To find the biaxial strain in the (0001) plane that brings the volume per atom of InMo6Se8 (R-3) to 20.15 Å³ (within 0.04 Å³), I ran a series of PBEsol calculations with VASP 6.6.1. You can't pick an arbitrary value here. Runs are possible only at -1, 0, +1 and +2 %.

Starting at +1 %, the run gives 20.69 Å³. At this point the result is too high. The physics helps here: stretching a crystal usually gives it more volume. So −1 % is the sensible next step, and it returns 20.12 Å³. The result is within the tolerance around the target, which ends the search after two runs. For exactly 20.15 Å³, interpolation between the runs gives about −0.89 %.